## Finding the pressure at which MgZn2O3 (P-3m1) has the desired minimum direct gap

For MgZn2O3 (P-3m1), the pressure is sought at which the minimum direct gap equals 1.79 eV to within 0.02 eV. The calculations use PBE in VASP 6.6.1. Runs can be carried out at the following settings only: 0, 3, 6, 9 and 12 GPa.

The first run, at 0 GPa, gives 1.70 eV. Since the first run was made at an extreme setting and returned a value that was too low, the search can continue in one direction only. The next run used 3 GPa and gave 1.80 eV.

This is within the tolerance, and the search ends here. For exactly 1.79 eV, interpolation between the runs gives a setting of about 2.70 GPa.